The task is to pick out, among 11 crystals that contain gallium, one with a formation energy of -0.983 eV/atom, within 0.060 eV/atom. Each candidate is calculated in turn with MACE-MPA-0 in MACE 0.3.16.

Previous calculations supply the starting point here, namely the mean nearest-neighbour distance of each candidate:

| candidate | mean nearest-neighbour distance (Å) |
|---|---|
| AlGaIn2Sb2As2 (Fmm2) | 2.607 |
| Al4GaP5 (R3m) | 2.377 |
| AlGa3Sb3As (Amm2) | 2.589 |
| Al2GaInP4 (P3m1) | 2.410 |
| Ga4CdSnO8 (F-43m) | 2.075 |
| AlGa2Sb3As4P2 (Cm) | 2.511 |
| Hf4AlGa3 (Pmmm) | 2.939 |
| GaInO3 (P6_3/mmc) | 2.016 |
| AlGa2InSb4 (R3m) | 2.702 |
| Al4Ga4As3PN4 (R3m) | 2.065 |
| Ga6As5P (P3m1) | 2.459 |

Among crystals that contain gallium, the mean nearest-neighbour distance and the formation energy tend to rise together in earlier results, so a larger mean nearest-neighbour distance points to a higher formation energy. This helps decide where to look.

The first candidate is AlGa2Sb3As4P2, and its formation energy comes out at -0.092 eV/atom.

The value lies above the target. A smaller mean nearest-neighbour distance is needed, and Al4Ga4As3PN4, with 2.065 Å, gives -0.363 eV/atom.

Since the value is above the target, the search moves to a crystal with a smaller mean nearest-neighbour distance, namely GaInO3 (2.016 Å), which gives -1.882 eV/atom.

After three runs, the search ends without a match. Judging by the results gathered so far and the rule that steered the search, the crystal we are looking for should have its mean nearest-neighbour distance somewhere between 2.016 Å and 2.065 Å, yet none of the candidates still untried falls in that window. The nearest result came from Al4Ga4As3PN4, at -0.363 eV/atom.